The question is which of 11 films with (010) faces reaches an ionisation energy of 4.948 eV, with a tolerance of 0.100 eV. PBE calculations in the unnamed plane-wave code test one candidate at a time.

Earlier calculations supply the band gap for all candidates, which are listed here.

| candidate | crystal structure | film | band gap (eV) |
|---|---|---|---|
| GaIn5As6(010) | Cm | 19.5 Å | 0.265 |
| Rb2NiTe2(010) | Immm | 8.2 Å | 0.626 |
| SiGe(010) | Amm2 | 13.9 Å, H-capped | 0.861 |
| Zr2SeO3(010) | – | 10 Å, Se at the surface | 1.844 |
| AlBN2(010) | Pmc2_1 | 15.1 Å | 2.116 |
| Ge2Sn2C(010) | Cm | 7.9 Å | 0.153 |
| TaAlN2O(010) | Cc | 6.1 Å | 1.264 |
| TaNbO5(010) | P2_1/m | 7.7 Å | 2.519 |
| AlTlAsP(010) | Pm | 10.4 Å | 0.873 |
| YScInN3(010) | Imm2 | 4.7 Å | 1.353 |
| ZnCd3Se2S2(010) | Cm | 6.3 Å | 1.661 |

The choice rests on earlier results for films with (010) faces, in which a larger band gap mostly comes with a higher ionisation energy.

1. Calculated first, AlBN2(010) gives an ionisation energy of 5.220 eV.
2. Since the value is too high, Zr2SeO3(010) follows, with its smaller band gap of 1.844 eV. The result is 6.428 eV.
3. Against expectation, the value for Zr2SeO3(010) moves off target. Other factors besides band gap play a part, and the search goes on. Since the value is too high, Rb2NiTe2(010) follows, with its smaller band gap of 0.626 eV. The result is 3.488 eV.
4. By a straight line through the last two results, the target lies at a band gap of roughly 1.231 eV. Next is TaAlN2O(010) (1.264 eV), with a result of 4.988 eV.

This crystal is the one that was looked for, so the search ends here.